The question is at which pressure the maximum zone-centre phonon frequency without LO shift of BN (wurtzite) reaches 1115.5 cm⁻¹, within 0.7 cm⁻¹. Calculations with PBE in VASP answer it. No runs can be made at settings other than 0, 2, 4 and 8 GPa.

A first run at 0 GPa gives 1110.2 cm⁻¹. Run 1 used the outermost setting. The value was below the target. Settings past this end do not exist. The search therefore continues inward with 4 GPa. This run gives 1117.7 cm⁻¹. A linear estimate from the last two runs gives about 2.8 GPa. The closest setting available is 2 GPa. The run there gives 1114.0 cm⁻¹. Between 2 GPa and 4 GPa there is no further setting. Their results enclose the target of 1115.5 cm⁻¹. Each result is outside the tolerance. The nearest is 2 GPa. It gives 1114.0 cm⁻¹. The target would be reached at about 2.8 GPa on a straight line.